## Search over biaxial strain in the (0001) plane for a set volume per atom of Ga3InTe2Se2 (P3m1)

The volume per atom of Ga3InTe2Se2 (P3m1) should come to 26.81 Å³ (tolerance 0.10 Å³). The biaxial strain in the (0001) plane is varied, and each setting is calculated with PBE+D3(BJ) in VASP. Runs can be done only at -4.5, -3, -1.5 and 0 %.

Run 1, at 0 %, yields 28.16 Å³. So far the value is too high. Known from physics: stretching a crystal usually gives it more volume. Next run uses -1.5 % and gives 27.64 Å³. Straight-line estimate: -3.9 %. The run at -4.5 %, nearest to it, yields 26.48 Å³. On a linear estimate the target lies at about -3.6 %. The closest setting that can be run is -3 %: 27.07 Å³. Neighbouring settings -4.5 % and -3 % bracket 26.81 Å³, and neither result is within the tolerance. So no setting is found. -3 % comes closest with 27.07 Å³. Interpolating linearly gives about -3.7 % for the target.

For reference, here is the full list of runs so far, oldest first.

| strain (%) | volume per atom (Å³) |
|---|---|
| 0 | 28.16 |
| -1.5 | 27.64 |
| -4.5 | 26.48 |
| -3 | 27.07 |